### Finding the share of Tl replaced by Zn that gives YTl (CsCl type) a set density

We calculate the density of YTl (CsCl type) with PBEsol in VASP 6.6.1 at several values of the share of Tl replaced by Zn until it equals 9.34 g/cm³ within 0.20 g/cm³. The search is restricted to the settings 0, 33.3, 66.7 and 100 %.

A first run at 100 % yields 5.87 g/cm³. With the extreme setting the value is too low, which leaves settings on one side only. 66.7 % comes next and gives 7.12 g/cm³. A linear estimate puts the target at about 8 %, so 0 % is next and gives 9.33 g/cm³. This matches 9.34 g/cm³ within the tolerance. The search ends after three runs.